Sought here is the share of Ni replaced by Pt that gives Ta2Ni (I4/mcm) a density of 16.97 g/cm³ within 0.10 g/cm³. The values come from PBEsol in the unnamed plane-wave code. At settings other than 0, 25, 50, 75 and 100 %, no runs can be done.

At 100 %, the first run gives 17.83 g/cm³.
With the first run at a limit of the range and its value too high, the remaining choices all lie on one side. The run at 50 % yields 16.62 g/cm³.
Drawing a straight line through the last two points puts the target near 64 %, so 75 % comes next and gives 17.23 g/cm³.
Outcome: no setting qualifies. The target, 16.97 g/cm³, sits between the results for the adjacent settings 50 % and 75 %, and both miss the tolerance. Best is 75 %, at 17.23 g/cm³. A linear estimate places the target near 64 %.